Using PBE in CP2K 2026.2, the density of YGa2InO6 (R3) is calculated at several values of the biaxial strain in the (10-10) plane until it comes to 5.834 g/cm³, within 0.010 g/cm³. The available settings are 0, +1, +2 and +3 %. Runs at other values are not possible.

A first calculation at 0 % gives 6.028 g/cm³. So far the result is too high. From physics we know that stretching a crystal usually lowers its density. Following that, the next run is at +2 %, which gives 5.894 g/cm³. The linear estimate from the last two runs is about +2.9 %. The nearest setting that can be used is +3 %. It gives 5.828 g/cm³. The result falls within the tolerance. No further runs are needed.